**What pressure brings PrO2 (fluorite) to the wanted density**

At which pressure does the density of PrO2 (fluorite) reach 7.28 g/cm³, within 0.02 g/cm³? Calculations with r2SCAN in the unnamed plane-wave code answer this. Only the settings 0, 4, 8 and 12 GPa are available for the runs, so the answer has to be one of these.

A first run is made at 8 GPa, and it gives 7.57 g/cm³. The value so far is too high. Since pressure raises the density, the next setting to try is 4 GPa, which gives 7.42 g/cm³. A straight line through the last two runs reaches the target at about 0.3 GPa. The nearest available setting is 0 GPa, which gives 7.27 g/cm³. This meets the target of 7.28 g/cm³ within the tolerance, and the search ends.